The question here is at which biaxial strain in the (001) plane the volume per atom of ZnO2 (Pa-3) reaches 9.96 Å³, within 0.02 Å³. Calculations with r2SCAN in the unnamed plane-wave code are used to answer it. Within this work, runs are possible at 0, +1, +2 and +3 % and at no other settings.

A first run is made at +2 % and gives 9.85 Å³. It is known that stretching a crystal usually gives it more volume. With the present value too low, the next run therefore uses +3 %, which yields 9.97 Å³. Here the tolerance is met, and the search stops after two runs in total.